# Finding the biaxial strain in the (001) plane that gives Ge (P4_32_12) the wanted minimum direct gap

At which biaxial strain in the (001) plane does the minimum direct gap of Ge (P4_32_12) come to 0.73 eV, within 0.01 eV? We answer this with r2SCAN+rVV10 calculations in VASP. The settings we can compute are limited to -0.5, 0, +0.5 and +1 %.

The first run, at 0 %, gives 0.77 eV. The value is too high. With a single run we cannot yet tell the direction, so the next run is at +0.5 %, which gives 0.73 eV. That is within the tolerance, so the search stops here.